# Control of minimum direct gap in Al2O3 (C2/m) by biaxial strain in the (001) plane

At which biaxial strain in the (001) plane does the minimum direct gap of Al2O3 (C2/m) come to 6.388 eV, within 0.030 eV? This question is addressed by HSE06@PBE calculations performed with GPAW 26.7.0. The crystal structures had previously been relaxed with PBE. The settings considered here are limited to -2, -1, 0, +1 and +2 %.

At 0 %, the first run returns 6.572 eV. The value so far is above the target. To establish the direction of change, a second run is made at −2 %, returning 6.870 eV. The last two runs, joined by a straight line, indicate a setting of about +1.2 %. The nearest available choice is +1 %, returning 6.383 eV. Agreement with 6.388 eV is thus achieved within the tolerance, concluding the search after three runs.